# Mean nearest-neighbour distance of ScAlIn4N6 (P3m1) as a function of pressure

At which pressure does the mean nearest-neighbour distance of ScAlIn4N6 (P3m1) come to 2.011 Å, within 0.004 Å? Calculations with PBEsol in Quantum ESPRESSO are used to answer this. No runs can be made at settings other than 0, 5, 10, 15 and 20 GPa.

At 0 GPa, the first calculation gives 2.068 Å. The last result is too high. Given that pressure usually brings the atoms closer together, the search moves to 5 GPa. This setting yields 2.047 Å. From a straight line through the two latest points, the target lies at about 13.6 GPa. At 15 GPa, the nearest setting, the result is 2.013 Å. The result lies close enough to the target of 2.011 Å, so no further run is needed.

Runs described in this section are collected below in the order they were carried out.

```
pressure (GPa),mean nearest-neighbour distance (Å)
0,2.068
5,2.047
15,2.013
```